### PbI2 (P6_3mc): adjusting number of layers to reach a set ionisation energy

The ionisation energy of PbI2 (P6_3mc) should come to 6.356 eV, within 0.010 eV. The number of layers that achieves this is sought with PBEsol+D3(BJ) in GPAW 26.7.0. These calculations used structures already relaxed with PBE+D3(BJ). At 1, 2, 3 and 4 layers a run is possible, and at no other setting.

Starting at 4 layers yields 6.148 eV.

Already at an end of the range, the first run gave a value that is too low. That leaves settings on one side only. Next is 3 layers, which gives 6.194 eV.

That step moved toward the target, not far enough. A run at 2 layers yields 6.268 eV.

Going the same way, the search continues at 1 layer. Result: 6.351 eV.

This lies within the tolerance. Done in four runs.

Every run mentioned so far is collected in the following table, first to last.

| layers | ionisation energy (eV) |
|---|---|
| 4 | 6.148 |
| 3 | 6.194 |
| 2 | 6.268 |
| 1 | 6.351 |